Our aim is to tune the biaxial strain in the (001) plane until the maximum zone-centre phonon frequency without LO shift of TiAs (rock salt) equals 286.1 cm⁻¹ within 4.0 cm⁻¹, with every step computed using PET-OMat-S in UPET 0.3.1. In answering it, we can draw only on calculations at -4.5, -3, -1.5 and 0 %, the settings at which runs are possible.

A first calculation at 0 % returns 258.5 cm⁻¹.

An extreme setting was used for the first run, and the value it produced is too low. This leaves settings on one side only, and the natural next step is −1.5 %. That run gives 283.4 cm⁻¹.

This lies within the tolerance of the target, so the search ends here.